### Setting strain along [11-20] under uniaxial stress to obtain a target maximum zone-centre phonon frequency without LO shift for AlN (wurtzite)

Runs with PBEsol in Quantum ESPRESSO 7.5 were made to find the strain along [11-20] under uniaxial stress at which AlN (wurtzite) had a maximum zone-centre phonon frequency without LO shift of 723 cm⁻¹, within 1 cm⁻¹. Calculations could be carried out only at -1.5, -0.75, 0, +0.75 and +1.5 %.

Starting at 0 %, the calculated value was 718 cm⁻¹. The result was too low. With only one point, the direction was unknown, so +0.75 % was tried next, and it gave 716 cm⁻¹.

From the last two runs, a linear estimate placed the target near -1.88 %. The nearest available setting, -1.5 %, gave 723 cm⁻¹. This was within the tolerance of the target, and the search ended after three runs.